# Lattice parameter c of TiSnPb2O6 (P4/mmm) as a function of pressure

Calculations with PET-MAD-S 1.6 in UPET 0.3.1 were used to find the pressure that brings the lattice parameter c of TiSnPb2O6 (P4/mmm) to 7.931 Å within 0.006 Å. Within this data set, the setting takes the values 0, 3, 6 and 9 GPa only.

A first run was made at 0 GPa. It gives 7.971 Å. The result is too high. The side of the next step is fixed by the fact that pressure usually shortens the lattice parameters, and the run at 6 GPa gave 7.890 Å. The last two results, connected by a straight line, meet the target at about 3.0 GPa. At 3 GPa, the closest available setting, the result is 7.929 Å. This meets the target: 3 GPa, with 7.929 Å, after three runs.